**Density of Ni3Cu2AgSn2 (Pmm2) as a function of biaxial strain in the (001) plane**

The runs below seek the biaxial strain in the (001) plane at which Ni3Cu2AgSn2 (Pmm2) has a density of 9.17 g/cm³, within 0.02 g/cm³. All of them were carried out with PET-OMat-S in UPET. Calculations in this data set can be run only at 0, +1.2, +2.4 and +3.6 %, and no intermediate settings are available.

A first calculation at 0 % returns 9.36 g/cm³. The value so far was too high, and since stretching a crystal usually lowers its density, the search moved to +2.4 %, which gave 9.20 g/cm³. The previous step was in the right direction but too small. A run further on, at +3.6 %, returns 9.12 g/cm³. Although the target of 9.17 g/cm³ lies between the results of +2.4 % and +3.6 %, which are neighbours among the available settings, neither result is within the tolerance, so no setting was found. Of the two, +2.4 % is closer, at 9.20 g/cm³, and a straight line through both results reaches the target near +2.8 %.